Finding among crystals that contain lithium a crystal with a given minimum direct gap

Which of 10 crystals that contain lithium has a minimum direct gap of 5.244 eV, within 0.200 eV? The minimum direct gap is calculated for one candidate at a time with mBJ in VASP. Before these calculations, the structures had been relaxed with a different method, r2SCAN. The search is guided by the mean atomic mass, which is known for each candidate and listed here.

| candidate | mean atomic mass (u) |
|---|---|
| LiN3 (R-3m) | 12.2 |
| LiGeBO4 (I-4) | 22.1 |
| Li2CdSnS4 (Pmn2_1) | 46.7 |
| CsLiZnF4 (P4/mmm) | 40.2 |
| LiTa2AgO6 (R3) | 57.3 |
| Li2GeO3 (Cmc2_1) | 22.4 |
| LiInTe2 (I-42d) | 94.2 |
| LiScO2 (I4_1/amd) | 21.0 |
| LiNbO2 (P6_3/mmc) | 33.0 |
| LiPbBO4 (I-4) | 41.3 |

Previous results for crystals that contain lithium point to a common trend, in which candidates with a higher mean atomic mass mostly have a smaller minimum direct gap. This trend is used to pick the next candidate. The first crystal to be calculated is LiNbO2, and the result is 1.889 eV. The result is below the target. The search therefore moves to a crystal with a lower mean atomic mass, LiN3 (12.2 u), which gives 5.106 eV. The search is complete after two runs, because this crystal matches the target within the tolerance.